Which of 15 crystals that contain strontium has a maximum zone-centre phonon frequency without LO shift of 222.05 cm⁻¹, within 20.00 cm⁻¹? To answer this, candidates are calculated one after another with PET-OMAD-S in UPET.

The mean nearest-neighbour distance of each candidate is known from earlier calculations and is listed in the table below.

| candidate | mean nearest-neighbour distance (Å) |
|---|---|
| Sr2Mg5Pt5 (Amm2) | 2.7205 |
| BaSrHgBi2 (P3m1) | 3.2133 |
| SrSnBi2 (I4/mmm) | 3.4312 |
| Sr2CuCBr (P4/mmm) | 2.5006 |
| SrWS4 (I4_1/a) | 2.3349 |
| SrPb (Cmcm) | 3.2692 |
| SrW2O6 (P-31m) | 2.0303 |
| SrLiP (P6_3/mmc) | 2.7356 |
| SrCaNCl (R3m) | 2.6030 |
| BaSrCa2Sn2 (Pmn2_1) | 3.2941 |
| SrHgO2 (R-3m) | 2.0929 |
| SrB2C2 (I4/mcm) | 1.7985 |
| SrCd2AsP (P4mm) | 2.7103 |
| SrClF (half-Heusler) | 2.7907 |
| SrAs (P-62m) | 2.8447 |

Among crystals that contain strontium, a larger mean nearest-neighbour distance has mostly come with a lower maximum zone-centre phonon frequency without LO shift in earlier results. The search used this to decide which candidate to try.

For the first candidate, SrHgO2, the result is 645.73 cm⁻¹.

The result is above the target, so we choose a crystal with a larger mean nearest-neighbour distance, namely SrClF (2.7907 Å). It gives 228.54 cm⁻¹.

This crystal is therefore the one the search was looking for.